The aim is to find the biaxial strain in the (001) plane at which TaWC2 (P4/mmm) has a density of 14.54 g/cm³, to within 0.03 g/cm³. The runs use SevenNet-l3i5 in SevenNet 0.13.0. The choice is limited to -1.2, 0, +1.2 and +2.4 %. Settings in between can't be run.

Run one is at 0 % and yields 14.77 g/cm³. So far the result is too high. We know that stretching a crystal usually lowers its density. That points to +2.4 %, which gives 14.31 g/cm³. A linear estimate from the last two points puts the target near +1.2 %. We run the closest available setting, +1.2 %, and get 14.54 g/cm³. Close enough to the target of 14.54 g/cm³. The search ends after three runs.